Here is the search for a density of states near the Fermi level of 1.06 states/eV per atom, within 0.04 states/eV per atom, among 13 crystals that contain niobium. Each candidate was calculated in turn with PBEsol in VASP 6.6.1. I have listed the volume per atom for every candidate below, as known from earlier calculations.

```
candidate     structure  volume per atom (Å³)
TaNb             P2_1/m                  17.6
NbWSiC              R3m                  13.4
TaNbO4             Cmmm                  11.7
NbTe2         CdI2 type                  25.4
NbAlWC            P-3m1                  13.7
NbSO             Pmn2_1                  15.4
BaSrNbPbO6         Pmmm                  15.2
TaNb2Ru2W          P4mm                  15.8
NbAg          NiAs type                  19.6
Nb2Mo5             Fmmm                  15.9
NbN               P-62m                  11.2
Zr2Hf2NbC3N2       Imm2                  11.8
NbMnAs2           P-3m1                  15.8
```

For crystals that contain niobium, previous results suggest that the volume per atom and the density of states near the Fermi level mostly rise together. Candidates with a larger volume per atom should therefore have a higher density of states near the Fermi level, and I chose on that basis.

Starting with NbSO, I got a density of states near the Fermi level of 0.50 states/eV per atom. With the result too low, NbAg came next because of its larger volume per atom (19.6 Å³). It gave 1.08 states/eV per atom. That matches the target of 1.06 states/eV per atom, so the search among the crystals ended here after two runs.